The question here is at which pressure the band gap of Al2B2PN3 (Pmm2) reaches 1.70 eV, within 0.01 eV. Calculations with SCAN in GPAW answer it. For the crystal structures, a relaxation with another method, rev-vdW-DF2, was done first. Since the calculations can only be done at 0, 0.5, 1 and 2 GPa, the question really comes down to which of these settings gets closest.

Starting at 0 GPa, the value is 1.88 eV. Starting at an extreme setting has a useful consequence here: the value was too high, so every remaining candidate lies on the same side. The next run used 0.5 GPa and returned 1.86 eV. The direction was right and the step too small, so the next run goes further, to 1 GPa, with the result 1.81 eV. A linear estimate from the last two runs suggests 2.10 GPa. I ran the nearest available setting, 2 GPa, and got 1.70 eV. That is close enough to 1.70 eV, so no further runs were needed.